Crystals that contain zirconium: screening for a target maximum zone-centre phonon frequency without LO shift

This report follows a search among 8 crystals that contain zirconium. The target is a maximum zone-centre phonon frequency without LO shift of 731.35 cm⁻¹ within 20.00 cm⁻¹, and we calculate each candidate with PBEsol in GPAW 26.7.0. Earlier calculations provide the bulk modulus of each candidate, listed below.

\begin{tabular}{lrr}
\hline
candidate & structure & bulk modulus (GPa) \\
\hline
Zr3VC4 & Cmmm & 248.7 \\
ZrAs & rock salt & 130.2 \\
Zr2VN3 & I4/mmm & 250.4 \\
Zr2N2O & I4/mmm & 155.7 \\
ZrHfS4 & I-4m2 & 57.8 \\
RbZrFeAs2 & I-4m2 & 33.2 \\
ZrAlC2 & R-3m & 205.6 \\
ZrPbSeO2 & P4/mmm & 110.9 \\
\hline
\end{tabular}

For crystals that contain zirconium, earlier results show that the maximum zone-centre phonon frequency without LO shift mostly rises with the bulk modulus, with a higher bulk modulus giving a higher maximum zone-centre phonon frequency without LO shift. This steers the search. Our first calculation, for ZrHfS4, yields a maximum zone-centre phonon frequency without LO shift of 329.72 cm⁻¹. The last value lies below the target, so the next candidate needs a higher bulk modulus. We choose Zr3VC4 (248.7 GPa), which gives 728.80 cm⁻¹. With this result the crystal matches 731.35 cm⁻¹, and the search stops after two runs.